Question: at which pressure does the Fermi velocity of ZnPt2Sn (F-43m) reach 8.19 ×10⁵ m/s, within 0.07 ×10⁵ m/s? Answered by calculations with PBE in FLEUR. All structures were first relaxed with PBEsol. Runs can be made only at 0, 4, 8, 12 and 16 GPa.

Run 1 (0 GPa): 6.86 ×10⁵ m/s. The starting setting was at one end of the range, and it fell short. Hence only settings on the opposite side are left, and 8 GPa is tried next, giving 7.40 ×10⁵ m/s.

The linear estimate is about 19.7 GPa, and the nearest setting available is 16 GPa. It gives 8.18 ×10⁵ m/s. This is within the tolerance, and the search ends.